**Search for a given minimum direct gap among crystals that contain aluminium**

Which of 11 crystals that contain aluminium has a minimum direct gap of 0.368 eV, within a tolerance of 0.090 eV? To answer this, the minimum direct gap is computed for each candidate in turn with PBE in GPAW.

Earlier calculations provide the volume per atom of each candidate, as listed in the following table.

| candidate | structure | volume per atom (Å³) |
|---|---|---|
| AlH2F | P4/mmm | 10.7 |
| ZnAl2P2I2 | C2 | 28.5 |
| Al2In3N5 | R3m | 13.8 |
| Al2Ga2SbAs3 | P-4m2 | 25.3 |
| Al3AsP2 | Imm2 | 21.8 |
| Al4Sb3P | P-43m | 27.5 |
| CdAl2O4 | spinel | 10.9 |
| Al2GaIn2As5 | Cm | 25.8 |
| Ga3AlAs4 | Pmm2 | 23.9 |
| AlAs | zinc blende | 23.6 |
| La2ScAl3O9 | Cmmm | 10.7 |

In crystals that contain aluminium, a larger volume per atom has usually been associated with a smaller minimum direct gap. This observation, limited to crystals that contain aluminium, guides the order in which candidates are examined.

For CdAl2O4, the first candidate, the minimum direct gap is found to be 2.652 eV.

Since the value exceeds the target, the search turns to a crystal with a larger volume per atom, namely Al2GaIn2As5 (25.8 Å³). The result is 0.384 eV.

With this value the search is complete, as this crystal meets the requirement.